For MnGa4 (Im-3m), we look for the biaxial strain in the (001) plane that gives a density of 6.323 g/cm³ within 0.020 g/cm³, using PBEsol calculations in GPAW. We restrict the calculations to the settings -1.2, 0, +1.2 and +2.4 %, since the setup admits no others.

Starting at +1.2 %, we find 6.433 g/cm³. So far the value is too high. We know that stretching a crystal usually lowers its density. The next run therefore uses +2.4 % and returns 6.325 g/cm³. The result meets the target of 6.323 g/cm³ within the tolerance, so the search stops here.